Finding a crystal with a set minimum direct gap among crystals that contain cadmium

To find a minimum direct gap of 1.835 eV, within 0.100 eV, among 10 crystals that contain cadmium, we calculate the minimum direct gap of single candidates in turn, with LAK in VASP. The atomic positions and cell shapes come from an earlier relaxation with PBEsol.

For every candidate the mean atomic mass is known beforehand, and we list it below.

| candidate | mean atomic mass (u) |
|---|---|
| ZnCdO2 (P-4m2) | 52.45 |
| Cd4TeSe2S (Pm) | 95.91 |
| CdS (rock salt) | 72.23 |
| Al2CdS4 (I-4) | 42.09 |
| CdHgS2 (R3m) | 94.28 |
| ZnCdO2 (P4/mmm) | 52.45 |
| Cd4Se3S (Pm-3m) | 89.83 |
| MgCd5Se3S3 (Pm) | 76.62 |
| CdHg4S5 (R3m) | 107.51 |
| Ba2CdWO6 (Fm-3m) | 66.69 |

For crystals that contain cadmium, earlier results suggest that mean atomic mass and minimum direct gap mostly move in opposite directions. A candidate with a higher mean atomic mass is therefore likely to have a smaller minimum direct gap, and we choose accordingly. Starting with CdS, we obtain 3.205 eV. The result is above the target. We therefore try CdHgS2, with a higher mean atomic mass of 94.28 u, and obtain 0.840 eV. Joining the last two results by a straight line, we expect the target at a mean atomic mass near 85.00 u. The closest remaining candidate is Cd4Se3S (89.83 u), which gives 1.165 eV. The last two results, joined by a straight line, reach the target at a mean atomic mass of roughly 80.66 u. MgCd5Se3S3, with 76.62 u, is the nearest candidate left, and its result is 1.871 eV. That is close enough to the target of 1.835 eV, so this crystal is our answer.